The question is which biaxial strain in the (001) plane brings the in-plane stress of ZnCd3O4 (P-43m) to 0.3 GPa, within 0.1 GPa. Calculations with PET-OMat-S+D3(BJ) in UPET 0.3.1 answer it. Runs are available only at -1, -0.5, +0.5 and +1 %.

First run, at −0.5 %: −0.3 GPa.

More stretching needs more tensile stress. With the value too low, the next run uses +1 % and gives 0.6 GPa.

The last two runs, joined by a straight line, put the target near +0.50 %. The run at +0.5 %, the closest setting available, gives 0.3 GPa.

The target is 0.3 GPa, and this result is within tolerance. The search ends after three runs.